Aim: among 14 crystals of three elements, find one with an effective hole mass of 1.803 mₑ, within 0.070 mₑ. Candidates are calculated one by one with PBEsol+D3 in SIESTA. Earlier calculations give the minimum direct gap of each candidate:

| candidate | minimum direct gap (eV) |
|---|---|
| AlGa2As3 (P3m1) | 0.87 |
| Al3AsP2 (Imm2) | 1.46 |
| Zn3Te2Se (P3m1) | 0.71 |
| AlGa2Sb3 (P3m1) | 0.36 |
| Al2SbP (P3m1) | 0.32 |
| CaCO3 (R-3c) | 4.98 |
| Zn3SeS2 (I-4m2) | 2.08 |
| Rb4HCl3 (P4/mmm) | 3.53 |
| Al3SbAs2 (I-4m2) | 1.20 |
| SiSnC2 (R3m) | 2.08 |
| In3AsP2 (Imm2) | 0.36 |
| ZnSnO3 (R32) | 1.15 |
| MgSn3O4 (I4mm) | 1.61 |
| SrCaO4 (I422) | 2.93 |

Since a larger minimum direct gap has mostly meant a larger effective hole mass for crystals of three elements in earlier results, the next candidate is picked by its minimum direct gap.

AlGa2Sb3 comes first. Its effective hole mass is 0.067 mₑ. The result is too low. Next comes Rb4HCl3, whose minimum direct gap is larger (3.53 eV). It gives 1.786 mₑ. With this result the search has found its crystal, after two runs.